The question here is at which biaxial strain in the (0001) plane the minimum optical phonon frequency of HfSiC2 (R3m) comes to 140.5 cm⁻¹, to within 0.5 cm⁻¹. Calculations with PBE in Quantum ESPRESSO are used to find it. We are restricted here to a fixed set of settings, namely 0, +0.75, +1.5 and +2.25 %.

We begin at +0.75 %, which gives 133.8 cm⁻¹.

This is too low, and a single run does not tell us which way to go, so we make a second run at 0 %. It gives 130.3 cm⁻¹.

A linear estimate from the last two runs points to about +2.19 %. The nearest setting we can use is +2.25 %, and it gives 140.4 cm⁻¹.

With this, the target of 140.5 cm⁻¹ is met within the tolerance, and we stop.